Among 13 crystals that contain hafnium, I looked for one with a volume per atom of 20.26 Å³ to within 0.30 Å³. The calculations were done with PBE in the unnamed plane-wave code, one candidate at a time. For every candidate the mean atomic mass is already available, as shown in the following table.

| candidate | structure | mean atomic mass (u) |
|---|---|---|
| Zr2Hf2CN3 | Cmmm | 74.2 |
| ZrHfO4 | R-3m | 55.6 |
| HfCr2 | cubic Laves | 94.2 |
| Hf3Ru2 | P6_3/m | 147.5 |
| HfW2 | cubic Laves | 182.1 |
| HfMo2 | cubic Laves | 123.5 |
| Ba3Hf2TaO9 | P4/mmm | 72.9 |
| HfPbO3 | P4/mbm | 86.7 |
| HfTaC2 | P4/mmm | 95.9 |
| HfGeO4 | P2_1/c | 52.5 |
| HfTaSi2 | Pmmm | 103.9 |
| HfTa2 | cubic Laves | 180.1 |
| HfTiPb2O6 | I4mm | 73.7 |

In earlier results for crystals that contain hafnium, the ones with a higher mean atomic mass were mostly also the ones with a larger volume per atom, and that guided the order of the search. First came ZrHfO4. Its volume per atom came out at 11.10 Å³. Too low, so the search moved to a higher mean atomic mass. The next candidate, HfTa2 with 180.1 u, gave 20.10 Å³. That matches the target of 20.26 Å³ within the tolerance, so this is the crystal I was looking for. It took two runs to find it.